# Finding the pressure that gives Al2Cu (I4/mcm) a chosen volume per atom

For Al2Cu (I4/mcm), we want the pressure that gives a volume per atom of 13.75 Å³ within 0.05 Å³. Calculations with PET-MAD-S 1.6 in UPET 0.3.1 settle this. Keep in mind that runs can be done only at 0, 3, 6 and 9 GPa.

The first run, at 0 GPa, gives 14.49 Å³.

The value so far is too high. Since pressure lowers the volume per atom, the next run uses 6 GPa, which gives 13.77 Å³.

This meets the target of 13.75 Å³ within the tolerance, so no further runs are needed. In total the search took two runs.